Which of 8 films that contain indium reaches a band gap of 1.833 eV within 0.080 eV? I address this with PBEsol calculations in VASP 6.6.1, one candidate after another.

The table gives the mean nearest-neighbour distance of every candidate, as obtained in earlier calculations.

| candidate | crystal structure | film | mean nearest-neighbour distance (Å) |
|---|---|---|---|
| Al3In2AsP4(100) | Imm2 | 4.0 Å | 2.35 |
| InCuAuSn(10-10) | – | 7 Å, In at the surface | 2.63 |
| In2O3(010) | Pbcn | 8.3 Å | 2.11 |
| Li2InNi(110) | F-43m | 6.5 Å | 2.55 |
| InAg2Sn(010) | P2_1/m | 4.9 Å | 2.86 |
| GaInAsP(11-20) | R3m | 4.1 Å | 2.38 |
| In2Au(110) | – | 9 Å, Au at the surface | 2.82 |
| YScInN3(100) | C2/m | 14.7 Å | 2.20 |

Since earlier results for films that contain indium mostly pair a larger mean nearest-neighbour distance with a smaller band gap, I use the mean nearest-neighbour distance to pick which candidate to try.

1. A first calculation for InAg2Sn(010) yields 0.000 eV.
2. Since the value is too low, the next candidate should have a smaller mean nearest-neighbour distance. I take Al3In2AsP4(100) (2.35 Å), which yields 1.996 eV.
3. Following a straight line through the last two results, the target should lie near a mean nearest-neighbour distance of 2.39 Å. The closest remaining candidate, GaInAsP(11-20) at 2.38 Å, gives 1.675 eV.

For a target of 1.833 eV, the results so far narrow the expected mean nearest-neighbour distance to the interval from 2.35 Å to 2.38 Å. None of the untried candidates lies within this interval, and the search therefore ends without a hit. The best result, obtained for GaInAsP(11-20), was 1.675 eV.